Finding the biaxial strain in its plane that gives GeTe (single layer) a set minimum direct gap

Find, with PBEsol in FLEUR MaX-R8.1, the biaxial strain in its plane that gives GeTe (single layer) a minimum direct gap of 0.894 eV within 0.008 eV. All structures had been relaxed with r2SCAN first. The available settings are -1, 0, +1 and +2 %, and no others.

The first run, at 0 %, gives 0.943 eV.
Too high, but which way to go is not yet known. At +1 %: 0.995 eV.
Drawing a straight line through the last two results gives roughly -0.9 %. The closest setting, -1 %, yields 0.889 eV.
-1 % meets the target with 0.889 eV. Total: three runs.